The question here is which of 9 crystals of four elements has a longitudinal speed of sound of 3.311 km/s, within 0.100 km/s. We calculate the longitudinal speed of sound one candidate at a time, with PBE in VASP 6.6.1.

For every candidate the mean atomic mass is known in advance, as shown here.

```
candidate            mean atomic mass (u)
B4Sb2AsP (P-42m)                    49.08
Al3GaSb2P2 (P-4m2)                  57.02
ZnHg2TeS2 (Imm2)                   109.71
Ti4Co4Sb3As (P-43m)                 72.28
MgZn2CdSe4 (P-42m)                  72.92
Cs2NaBiF6 (Fm-3m)                   61.18
ZrTiPb2O6 (Amm2)                    64.95
Hf2TiRuN4 (Pmmm)                    70.24
LiCuHgI4 (P222)                    111.24
```

Previous results for crystals of four elements show longitudinal speed of sound mostly decreasing as mean atomic mass increases, so the candidates are chosen with that in mind.

To begin, we calculate B4Sb2AsP and obtain 6.975 km/s. We need to come down, so we try LiCuHgI4, whose mean atomic mass of 111.24 u is higher. The calculation gives 2.089 km/s. That is too low, so we move to a crystal with a lower mean atomic mass: MgZn2CdSe4, at 72.92 u. It gives 4.072 km/s. Too high, so we pick a candidate with a higher mean atomic mass. ZnHg2TeS2 has 109.71 u and gives 3.304 km/s. This crystal meets the target within the tolerance. The search took four runs in total.